The question is which of 13 crystals that contain zinc has a formation energy of -0.9858 eV/atom, within 0.0400 eV/atom. I calculated the formation energy one candidate at a time with PBEsol in VASP. For each candidate, the mean nearest-neighbour distance is known from earlier calculations and is shown below.

```
candidate             mean nearest-neighbour distance (Å)
Zn4SiGeO8 (P3m1)                                    1.816
LuZnAgP2 (P3m1)                                     2.525
ZnCu3O4 (Pmm2)                                      1.965
Hf2Zn (I4/mmm)                                      2.871
Mg5ZnAl2 (Amm2)                                     2.944
MgZn2S3 (P3m1)                                      2.337
ZnSn2Pb2Te5 (P4mm)                                  3.004
MgZn6HgS8 (P3m1)                                    2.344
ZnGa2Ni (P-3m1)                                     2.412
ZnSnPb3S5 (I4mm)                                    2.586
Mn3Zn2Cd (Cmmm)                                     2.637
Zn6Cd6Te2SeS9 (P31m)                                2.404
Zn2CdHg3S6 (P3m1)                                   2.430
```

For crystals that contain zinc, earlier results show that those with a larger mean nearest-neighbour distance mostly have a higher formation energy, so I used that to guide the choice.

For ZnSnPb3S5, my first candidate, the formation energy is -0.4863 eV/atom. With the value too high, the next candidate is MgZn2S3, with a smaller mean nearest-neighbour distance (2.337 Å). It yields -0.9996 eV/atom. This is the one, and the search ends here.